# Finding the share of Ge replaced by C that gives Si3Ge3N8 (Pm) a target lattice parameter b

Target: a lattice parameter b of 2.99 Å ± 0.01 Å for Si3Ge3N8 (Pm). The setting varied is share of Ge replaced by C, and each run is an r2SCAN calculation in VASP. The available settings are limited to 0, 33.3, 66.7 and 100 %.

Run 1 is at 100 % and gives 2.71 Å.

An undershoot at the very first run, which used the outermost setting, leaves a single direction open. Moving one step in that direction, to 33.3 %, gives 2.91 Å.

From a linear estimate the target should lie at roughly 7 %. The run is made at 0 %, the closest available setting, and returns 2.99 Å.

The value is accepted, being within the tolerance, and the search ends.